Shear strain between [001] and [110] and the band gap of Pb2SeS (P4/mmm)

The aim was to find the shear strain between [001] and [110] that brings the band gap of Pb2SeS (P4/mmm) to 0.483 eV, within 0.007 eV. I calculated it with r2SCAN in the unnamed code. The answer has to come from runs at 0, +1.5, +3 and +4.5 %, as I cannot run at any other setting.

I started at +1.5 %, which gives 0.535 eV. Since the result is too high and one run cannot show the direction, I ran a second calculation at 0 %. The result is 0.557 eV.

A straight line through the last two runs reaches the target at about +5.0 %. The nearest setting available is +4.5 %, which gives 0.414 eV. Taking the last two runs and joining them by a straight line gives about +2.3 % for the target. Running +3 %, the closest available, gives 0.482 eV. I accepted this value, since it lies within the tolerance, and made no further runs.

The following table repeats each run described above, in the sequence in which it was made.

\begin{tabular}{lr}
\hline
strain (\%) & band gap (eV) \\
\hline
1.5 & 0.535 \\
0 & 0.557 \\
4.5 & 0.414 \\
3 & 0.482 \\
\hline
\end{tabular}